Adjustment of the volume per atom of HfGeO4 (I4_1/a) through the strain along [100] under uniaxial stress

The strain along [100] under uniaxial stress at which the volume per atom of HfGeO4 (I4_1/a) reaches 10.50 Å³, within 0.01 Å³, is determined from calculations with PET-OMat-S in UPET 0.3.1. The settings accessible to the calculations are restricted to -1.2, 0, +1.2 and +2.4 %.

Starting at 0 %, the calculation yields 10.55 Å³. The last value was found to be too high. This points to the side of -1.2 %, because stretching a crystal usually gives it more volume, and a value of 10.50 Å³ was obtained with that setting. This result meets the target within the tolerance. The search was accordingly concluded, two runs having been made in all.